### Target formation energy within crystals of four elements: candidate search

Among 8 crystals of four elements, one with a formation energy of −1.405 eV/atom within 0.080 eV/atom is searched for. Each candidate is calculated in turn with vdW-DF using SIESTA 5.4.2. The candidates are listed with their known mean atomic mass.

\begin{tabular}{lr}
\hline
candidate & mean atomic mass (u) \\
\hline
Fe2BiSbO6 (Cm) & 54 \\
MgZrSeC (P3m1) & 52 \\
Co2Ni2Si3Ge (Pm) & 49 \\
Ta2Nb4C3N3 (P3m1) & 68 \\
Sr2ZrRuO6 (I4/m) & 46 \\
CaVAsO6 (Cm) & 29 \\
Ti2Cu3IrW2 (I4mm) & 106 \\
Li2VMn3O8 (C2/m) & 26 \\
\hline
\end{tabular}

In choosing among the candidates, use is made of the observation that, for crystals of four elements, a higher mean atomic mass mostly goes with a higher formation energy.

The search starts with CaVAsO6, for which −2.211 eV/atom is obtained. Too low. A higher mean atomic mass is chosen next, that of Sr2ZrRuO6 (46 u), which yields −2.854 eV/atom. The result for Sr2ZrRuO6 moved away from the target, against the rule of thumb, so the mean atomic mass is not all that counts. The search is continued. Since the value is too low, Ta2Nb4C3N3 is calculated next for its higher mean atomic mass of 68 u. The result is −0.953 eV/atom. From a straight line through the two latest results, a mean atomic mass of about 63 u is expected. Of the remaining crystals, Fe2BiSbO6 (54 u) is nearest, giving −1.412 eV/atom. This crystal is therefore the one that was sought, and the search ends.